# Search for a target volume per atom among crystals with the rock-salt structure

Which of 15 crystals with the rock-salt structure has a volume per atom of 32.6 Å³, within 0.9 Å³? The volume per atom is calculated with revPBE+D3(BJ) in the unnamed code, one candidate at a time. The following table lists the mean atomic mass of each candidate, which is already available.

| candidate | mean atomic mass (u) |
|---|---|
| ZrS | 61.64 |
| PbS | 119.63 |
| TiN | 30.94 |
| LaTe | 133.25 |
| SrO | 51.81 |
| HgS | 116.33 |
| BaS | 84.70 |
| LaSe | 108.94 |
| TiC | 29.94 |
| CaO | 28.04 |
| HfB | 94.65 |
| LaS | 85.48 |
| KI | 83.00 |
| YSb | 105.33 |
| MnSe | 66.95 |

Earlier results for crystals with the rock-salt structure show that those with a higher mean atomic mass mostly have a larger volume per atom. This trend guides the choice of candidates.

The search begins with TiN. Its volume per atom is 9.2 Å³.

Being below the target, this calls for a higher mean atomic mass. HgS, at 116.33 u, gives 20.4 Å³.

This lies below the target. With its higher mean atomic mass of 133.25 u, LaTe is calculated next and gives 32.4 Å³.

This crystal meets the target of 32.6 Å³ within the tolerance, and the search stops.